At what share of Ti replaced by Nb does the heat capacity at 300 K of TiC (rock salt) reach 18.7 J/(K·mol of atoms), within 0.1 J/(K·mol of atoms)? Calculations with PET-OMAD-S in UPET answer this. We may pick from 0, 25, 50, 75 and 100 %. No other setting can be run.

Run one is at 50 %. It yields 18.2 J/(K·mol of atoms).

The result is too low. One run says nothing about direction. So 75 % is tried. The result is 18.7 J/(K·mol of atoms).

The result matches 18.7 J/(K·mol of atoms) within the tolerance. We stop here.